At which pressure does the bulk modulus of PbS (rock salt) come to 68 GPa, within 1 GPa? This is determined with PBEsol in Quantum ESPRESSO 7.5. Calculations are available for 0, 1, 2 and 3 GPa only.

The search is started at 0 GPa, which gives 60 GPa.

Since the value at the extreme setting was already too low, the search is limited to the settings on one side. 1 GPa is tried next and gives 65 GPa.

A straight line through the last two runs reaches the target at about 1.6 GPa. The nearest available setting, 2 GPa, gives 68 GPa.

This is within the tolerance, and the search is ended.